The runs below seek the biaxial strain in the (0001) plane at which Si6Ge9Sn (P3m1) has a density of 4.12 g/cm³, within 0.02 g/cm³. All of them were carried out with PBE in GPAW 26.7.0. Because runs are possible only at -2.4, -1.2, 0, +1.2 and +2.4 %, any setting outside this list lies beyond what the data set can address.

A first calculation at -1.2 % returns 4.29 g/cm³.

The result up to here was too high. Given that stretching a crystal usually lowers its density, the appropriate next setting was 0 %, and it gave 4.21 g/cm³.

A straight line through the last two runs reaches the target at about +1.3 %. The nearest available setting is +1.2 %, and the run there gives 4.13 g/cm³.

This meets the target of 4.12 g/cm³ within the tolerance, and the search stopped after three runs in total.